The task is to find the biaxial strain in the (100) plane at which CoPd (C2/m) has a volume per atom of 13.489 Å³, within 0.020 Å³. The calculations are carried out with PBE in the unnamed plane-wave code. The runs are restricted to -1, -0.5, 0, +0.5 and +1 %, and no other settings can be used.

We start at −1 %, which gives 13.170 Å³. The value so far is too low. Since stretching a crystal usually gives it more volume, the next setting should be −0.5 %, which gives 13.253 Å³. A linear estimate from the last two runs puts the target at about +0.92 %. The nearest setting we can use is +1 %, giving 13.502 Å³. That is within the tolerance, so the search finishes after three runs.